At which biaxial strain in the (0001) plane does the volume per atom of W2TeSe3 (P3m1) come to 22.3 Å³, within 0.1 Å³? We answer this with calculations using r2SCAN+rVV10 in the unnamed plane-wave code. Runs are possible only at -3, -1.5, 0, +1.5 and +3 %, and the search therefore stays within this set.

We start at 0 % and obtain 21.8 Å³.

So far the value is too low. We know that stretching a crystal usually gives it more volume. The next run therefore uses +1.5 % and returns 22.3 Å³. The result meets the target of 22.3 Å³ within the tolerance, so the search stops here.